For Si3SnO8 (Pmmm), the biaxial strain in the (001) plane is varied until the minimum direct gap is 2.77 eV within 0.05 eV. All runs use PBEsol in VASP 6.6.1. Runs are possible only at the following settings: -2, -1, 0, +1 and +2 %.

The search starts at −1 %, with a result of 3.30 eV. This is too high, and one run does not show which way to go. A second run at −2 % gives 3.56 eV. By a straight line through the last two runs, the target lies near +1.0 %. At +1 %, the nearest available setting, the result is 2.78 eV. This meets the target within the tolerance. The search ends after three runs.